Among 9 crystals of three elements, one with a maximum zone-centre phonon frequency without LO shift of 169 cm⁻¹, within 10 cm⁻¹, is sought. The maximum zone-centre phonon frequency without LO shift is obtained with PBE in VASP 6.6.1, one candidate per run. Known values of mean atomic mass for all candidates are listed here.

<table>
<tr><th>candidate</th><th>structure</th><th>mean atomic mass (u)</th></tr>
<tr><td>CdSnO3</td><td>R32</td><td>55.8</td></tr>
<tr><td>Al3NiCu</td><td>P3m1</td><td>40.6</td></tr>
<tr><td>Al6CuPt2</td><td>P-3m1</td><td>68.4</td></tr>
<tr><td>FeTeS</td><td>Pmn2_1</td><td>71.8</td></tr>
<tr><td>Cs2SnI6</td><td>Fm-3m</td><td>127.3</td></tr>
<tr><td>YPd2Si2</td><td>I4/mmm</td><td>71.6</td></tr>
<tr><td>Pb5Te4Se</td><td>C2/m</td><td>162.5</td></tr>
<tr><td>Cd2SbCl</td><td>P3m1</td><td>95.5</td></tr>
<tr><td>CaMg2Sb2</td><td>P-3m1</td><td>66.4</td></tr>
</table>

The candidates are crystals of three elements. For such crystals of three elements, earlier results link a higher mean atomic mass with a lower maximum zone-centre phonon frequency without LO shift in most cases. The choice relies on this link.

The first calculation, for CdSnO3, yields a maximum zone-centre phonon frequency without LO shift of 601 cm⁻¹. Above target. Next is Cs2SnI6, chosen for its higher mean atomic mass (127.3 u), with the result 150 cm⁻¹. To bring the value up, Cd2SbCl is calculated next, with a lower mean atomic mass of 95.5 u. It yields 164 cm⁻¹. The value falls inside the tolerance. This is the crystal the search was for.